At which share of Ga replaced by Al does the formation energy of Ga3InO6 (Cm) reach −1.7427 eV/atom, within 0.0400 eV/atom? Calculations with PBE in VASP 6.6.1 answer this. We can run the calculation at 0, 33.3, 66.7 and 100 % only.

Start at 66.7 %. The result is −2.3193 eV/atom. The value is below the target. The direction is not yet known. A second run at 0 % gives −1.7600 eV/atom. This is within the tolerance of the target value. We stop here after two runs.